# Finding the biaxial strain in the (110) plane that gives NaMnAs (P4/nmm) a chosen density

Calculations with LDA in CP2K are used to find the biaxial strain in the (110) plane at which the density of NaMnAs (P4/nmm) comes to 4.738 g/cm³, within 0.020 g/cm³. The choice is limited to -2.4, -1.2, 0, +1.2 and +2.4 %, since these are the only settings at which runs can be made.

The first run, at 0 %, gives 4.648 g/cm³.

It is known that stretching a crystal usually lowers its density. As the value obtained so far is too low, the search moves to -2.4 %, and the result there is 4.821 g/cm³.

Drawing a straight line through the two latest points puts the target at roughly -1.2 %. At -1.2 %, the nearest available setting, the result is 4.734 g/cm³.

The result lies within the tolerance, and the search stops here.

All runs from the preceding steps appear in the table below, kept in the order in which they were made.

| strain (%) | density (g/cm³) |
|---|---|
| 0 | 4.648 |
| -2.4 | 4.821 |
| -1.2 | 4.734 |